At what pressure does NaLi3H8N4 (C2) reach a maximum zone-centre phonon frequency without LO shift of 3525.3 cm⁻¹, to within 2.0 cm⁻¹? Calculations with r2SCAN in the unnamed code answer this. The runs are restricted to 0, 1.5, 3 and 4.5 GPa. No other settings can be used.

The first run, at 0 GPa, gives 3491.8 cm⁻¹. The first run used the setting at one end of the range, and its value came out too low. That leaves only the settings on one side, so 1.5 GPa is tried next. It gives 3506.3 cm⁻¹.

From a straight line through the last two runs, the target should lie near 3.5 GPa. A run at 3 GPa, the nearest setting on offer, gives 3515.9 cm⁻¹. On a straight line through the two most recent points, the target would be met at about 4.5 GPa. The closest available setting, 4.5 GPa, gives 3526.6 cm⁻¹. The result lies within the tolerance, which ends the search after four runs.

The runs mentioned on this page are tabulated below in the sequence they were done.

| pressure (GPa) | max. phonon at Γ, no LO shift (cm⁻¹) |
|---|---|
| 0 | 3491.8 |
| 1.5 | 3506.3 |
| 3 | 3515.9 |
| 4.5 | 3526.6 |